Finding the share of Mo replaced by W that gives CoIrMo6 (Pm-3) a chosen density

At which share of Mo replaced by W does the density of CoIrMo6 (Pm-3) come to 14.806 g/cm³, within 0.300 g/cm³? We answer this with PBE calculations in VASP. We can run the calculation at 0, 33.3, 50, 83.3 and 100 %, and at no other setting.

We start at 100 %. The result is 18.256 g/cm³.

An extreme setting was tried first. The value there is too high. Only one direction is left open. Setting 50 % is run next. It yields 14.841 g/cm³. This is within the tolerance. The search ends.